**Search for the pressure at which K2BaGeO4 (I-4) reaches a target band gap**

The band gap of K2BaGeO4 (I-4) is to reach 3.290 eV, within 0.040 eV, by choice of the pressure. Runs use PBEsol in Quantum ESPRESSO 7.5. No settings other than 0, 3, 6 and 12 GPa are available for runs.

The search starts at 12 GPa, with a result of 3.546 eV.
The result of the first run, made at an end of the range, is too high. Only settings on one side are left, and 6 GPa comes next, giving 3.313 eV.
This is within the tolerance. The search is complete after two runs.